The aim is to determine the share of Si replaced by Ge at which the bulk modulus of Si (diamond) reaches 68.4 GPa to within 1.0 GPa. The question is addressed through calculations with PBEsol in GPAW. Runs were possible at 0, 25, 62.5, 75 and 100 % only, and the discussion below is confined to these settings.

Beginning at 75 %, the first run returns 75.4 GPa. Because the value is too high and one run does not show which way to move, a second setting, 100 %, is tried. The result there is 68.2 GPa. This is sufficiently close to the target value of 68.4 GPa, and the search ends here. Between the runs, interpolation gives about 99.3 % as the setting at which the value would be exactly 68.4 GPa.